Identifying a crystal with the target band gap among crystals of three elements

To find a band gap of 3.47 eV within 0.20 eV among 13 crystals of three elements, candidates are calculated one at a time with HSE06+D3(BJ) in the unnamed code. Before the calculations, each structure was relaxed with PBEsol.

Each candidate's mean atomic mass, already known, is listed in the table.

| candidate | structure | mean atomic mass (u) |
|---|---|---|
| Rb2PdI6 | Fm-3m | 115.4 |
| KNbO3 | R3m | 36.0 |
| Y3InN4 | C2/m | 54.7 |
| MoTeS | F-43m | 85.2 |
| MgTiO3 | R-3 | 24.0 |
| ZnSiO3 | Cm | 28.3 |
| Al5InN6 | P31m | 27.8 |
| YScO3 | R-3c | 36.4 |
| LuScO3 | R-3c | 53.6 |
| ZrTiO4 | Pmn2_1 | 33.8 |
| B3Sb2P | P3m1 | 51.2 |
| TiSnO4 | Pmmm | 38.4 |
| TiSiC2 | R3m | 25.0 |

Previous results for crystals of three elements link a higher mean atomic mass mostly to a smaller band gap, and the choice is based on this.

For the first candidate, MgTiO3, the band gap is 5.34 eV. A higher mean atomic mass should lower the result, so B3Sb2P (51.2 u) is calculated next, giving 1.05 eV. The straight line through the last two results reaches the target near a mean atomic mass of 35.9 u. The nearest candidate left is KNbO3 (36.0 u), with 3.53 eV. The search therefore ends here, with this crystal as the one sought.